The biaxial strain in the (0001) plane at which ReSnSe2S2 (P3m1) attains a volume per atom of 20.502 Å³, within 0.030 Å³, is sought through calculations with PBE+D3(BJ) in VASP. The runs are restricted to -3, -2, -1 and 0 %.

The search starts at 0 %, with 20.816 Å³.

With the current value too high, the search moves to -1 %, because stretching a crystal usually gives it more volume. This setting gives 20.517 Å³. The target of 20.502 Å³ is thus met within the tolerance.